Sought is a crystal among 9 crystals that contain copper whose density lies within 0.200 g/cm³ of 3.716 g/cm³. Calculations use PET-OMat-S in UPET, one candidate after another. Known in advance is the mean atomic mass of every candidate:

```
candidate,structure,mean atomic mass (u)
In4NiCu7,P-3m1,80.2
VCuI2F,P2/m,77.5
Zr2CoCu,Pm,76.2
NaCu4S3,P4/mmm,46.7
LiCuHBr,R3m,37.8
NbCu,NiAs type,78.2
AlCu2Mo,P4/mmm,62.5
Cu3Sn2Sb2,Cm,95.9
Cr4AlCuS8,F-43m,39.6
```

Since earlier results for crystals that contain copper mostly pair a higher mean atomic mass with a higher density, this trend directs the search.

Candidate one, VCuI2F, has a density of 5.105 g/cm³.

The result lies above the target, so AlCu2Mo, whose mean atomic mass is lower at 62.5 u, is tried. It gives 7.786 g/cm³.

Contrary to expectation, the value for AlCu2Mo lies further from the target. Clearly more than mean atomic mass matters, so the search goes on. To bring the value down, Cr4AlCuS8 is taken next, since its mean atomic mass is lower (39.6 u). The result is 3.739 g/cm³.

Match found. The search is complete after three runs.